This section determines the biaxial strain in the (11-20) plane that brings the mean nearest-neighbour distance of TaN (NiAs type) to 2.210 Å within 0.001 Å. The calculations use PBE in VASP. We can run the calculation only at -1.5, -1, -0.5 and 0 %.

A first calculation at -1 % returns 2.201 Å. So far the value is too low. Given that stretching a crystal usually moves its atoms apart, the search turns to -0.5 %, where the calculation yields 2.210 Å. The value falls within the tolerance, which concludes the search.